One at a time, 10 crystals of space group R3m are calculated with MACE-MPA-0 in MACE until one reaches a maximum zone-centre phonon frequency without LO shift of 518.8 cm⁻¹, within 20.0 cm⁻¹.

Earlier calculations give the bulk modulus of each candidate:

```
candidate     bulk modulus (GPa)
HfTa2NbC4                  343.8
TiNb2Co7Mo3                187.6
ZnGaIn3CdO8                132.5
GaIn6P7                     68.2
GeSn2Pb2                    32.4
Li4MgRh2Pb                  54.4
Al2Ga3Sb3As2                53.9
CaPt3PbO8                  106.8
TaMnB4                     270.6
Sc3In2N5                   121.5
```

Earlier results for crystals of space group R3m show that a higher bulk modulus mostly goes with a higher maximum zone-centre phonon frequency without LO shift. This guides the choice.

The first candidate is TaMnB4, with a maximum zone-centre phonon frequency without LO shift of 924.8 cm⁻¹. A lower bulk modulus should lower the result, so CaPt3PbO8 (106.8 GPa) follows and gives 527.5 cm⁻¹. That matches the target of 518.8 cm⁻¹, so this is the crystal sought. The search ends after two runs.